Which biaxial strain in the (0001) plane gives PdTe2 (CdI2 type) a minimum optical phonon frequency of 72.31 cm⁻¹? A deviation of up to 0.50 cm⁻¹ is accepted. The minimum optical phonon frequency is calculated with PBEsol in the unnamed code. Calculations can be done for -0.8, 0, +0.8 and +1.6 % and for no other setting.

The first setting tried is -0.8 %. It yields 79.26 cm⁻¹. The value from the first run is too high. That run used an extreme setting, so every remaining setting lies on one side. We try 0 % next and get 76.13 cm⁻¹. A linear estimate from the last two points gives about +0.98 %. We run the closest available setting, +0.8 %, and get 72.39 cm⁻¹. The target is 72.31 cm⁻¹, and this result lies within the tolerance. We stop here.